**Which strain along [11-20] under uniaxial stress gives Fe5CoSe6 (P-3m1) the wanted volume per atom**

This exercise finds the strain along [11-20] under uniaxial stress giving Fe5CoSe6 (P-3m1) a volume per atom of 15.77 Å³, within 0.01 Å³. All runs are PBE calculations in VASP. Only the settings -0.75, 0, +0.75 and +1.5 % are available for runs.

We start at +0.75 % and obtain 15.86 Å³. So far the result is too high. We know that stretching a crystal usually gives it more volume. This points to 0 % as the next setting, which gives 15.81 Å³. A straight line through the last two points hits the target at about -0.60 %. At -0.75 %, the closest available, we obtain 15.77 Å³. The deviation from the target of 15.77 Å³ is within the tolerance, so no further runs are needed.